**Pressure needed to reach a target change in volume per atom in BeSe (NiAs type)**

Using HISS in the unnamed plane-wave code, we determine at which pressure the change in volume per atom of BeSe (NiAs type) comes to -2.0 %, within 0.2 %. The runs were limited to 2, 4, 6 and 8 GPa, and any answer has to be chosen from among these settings.

Run one is made at 4 GPa. It gives -3.7 %. The value is below the target. One run alone does not show the direction, so we try 2 GPa next and obtain -1.9 %. The value is within the tolerance, which completes the search after two runs.